Selecting among crystals that contain zinc by band gap

Among 11 crystals that contain zinc, the task is to find one with a band gap of 4.0 eV, within 0.1 eV. The band gap is calculated with PBE in Quantum ESPRESSO, one candidate at a time.

Previous calculations provide the formation energy for all candidates, summarised here.

```
candidate	structure	formation energy (eV/atom)
Zn7HgS8	P3m1	-0.7161
ZnBeO2	Cm	-2.0319
Zn2BrN	Pnma	-0.4227
HfZnCdGeO6	R3	-1.9640
Ba2Zn3PbO6	C2	-1.7211
Zn5Te3Se2	Cm	-0.5416
LiNbZnO4	P4_322	-2.1886
ZnNi3Pt2	C2/m	-0.1737
Zn2PbBi	Pm	0.0902
Zn2Cu3	R-3m	-0.0071
TiZnPt2	Heusler	-0.7393
```

In earlier results for crystals that contain zinc, the formation energy and the band gap mostly move in opposite directions, so that a higher formation energy tends to mean a smaller band gap. The candidates are picked with this in mind. First, Zn7HgS8 is calculated, giving 1.5 eV. Since the value is too low, the next choice is LiNbZnO4, with a lower formation energy of -2.1886 eV/atom. The result is 4.0 eV. This is the crystal the search was looking for.